**Search over the thickness of a film with (110) faces for a target band gap of CsBr (CsCl type)**

The aim of this part was to find the thickness of a film with (110) faces at which the band gap of CsBr (CsCl type) reached 5.050 eV, within 0.006 eV. To answer this, calculations were run with HSE06@PBE in GPAW. The atomic positions and cell shapes came from an earlier relaxation with PBEsol. We were able to run the calculations at 9, 12, 15 and 18 Å and at no other settings.

The first run, at 15 Å, gave 5.063 eV. The value was above the target. Since one run could not show the direction, a second run was made at 18 Å, which gave 5.084 eV.

Going the other way, the next run was made at 12 Å. It gave 5.047 eV. The result was within the tolerance, and the search ended here after three runs.